Finding a target shear modulus among crystals of space group F-43m

11 crystals of space group F-43m. Looking for a shear modulus of 26.15 GPa (within 4.00 GPa). One calculation per candidate, PET-MAD-S 1.6 in UPET.

The table lists the volume per atom for each candidate. These values come from earlier calculations.

```json
[
  {"candidate": "TiAlCuW", "volume per atom (Å³)": 14.7},
  {"candidate": "ZrHfAl4", "volume per atom (Å³)": 17.2},
  {"candidate": "BaHfMoO6", "volume per atom (Å³)": 14.3},
  {"candidate": "MoTeS", "volume per atom (Å³)": 22.5},
  {"candidate": "CsNaGeBr6", "volume per atom (Å³)": 35.7},
  {"candidate": "CsNaGeCl6", "volume per atom (Å³)": 30.0},
  {"candidate": "LiCdPtSn", "volume per atom (Å³)": 17.3},
  {"candidate": "ZrSiO4", "volume per atom (Å³)": 23.2},
  {"candidate": "LuYMgOs", "volume per atom (Å³)": 21.3},
  {"candidate": "CsNaGeF6", "volume per atom (Å³)": 16.9},
  {"candidate": "TiSiO4", "volume per atom (Å³)": 20.4}
]
```

Among crystals of space group F-43m, earlier results link a larger volume per atom to a lower shear modulus in most cases. The choice follows this. Began with MoTeS, which gives 11.86 GPa. This is below the target, so a crystal with a smaller volume per atom is next: TiSiO4, with 20.4 Å³. It gives 25.22 GPa. That matches the target of 26.15 GPa. This is the crystal we looked for.